For Ni3IrRu4 (Fmm2), the biaxial strain in the (010) plane is sought at which the volume per atom equals 12.02 Å³ to within 0.02 Å³. The calculations employ PBEsol and were run in VASP 6.6.1. It should be noted that results can be obtained only at -3, -2, -1 and 0 %.

The initial run was made at 0 % and produced 12.47 Å³. Because stretching a crystal usually gives it more volume, a value that is too high indicates which side of the range to pursue. The run at -1 % was chosen on that basis and yields 12.32 Å³. A linear estimate from the last two results places the target at about -3.0 %. The run was made at -3 %, the closest setting available, and yielded 12.03 Å³. The search is therefore complete: -3 % gives 12.03 Å³, which meets the target.